# Finding the biaxial strain in the (0001) plane that gives W4Te3Se5 (P3m1) the wanted density

We're searching for the biaxial strain in the (0001) plane that gives W4Te3Se5 (P3m1) a density of 9.66 g/cm³, plus or minus 0.02 g/cm³, by running PBE+D3(BJ) in VASP 6.6.1 at several settings. The set of possible runs is limited to -1.5, -0.75, 0, +0.75 and +1.5 %.

Our first setting is 0 %, and it gives 9.77 g/cm³. The value so far is too high. We know that stretching a crystal usually lowers its density, so the next setting should lie on the side that corrects this. That points to +0.75 %, which gives 9.66 g/cm³. This is close enough to the target of 9.66 g/cm³, and we can stop.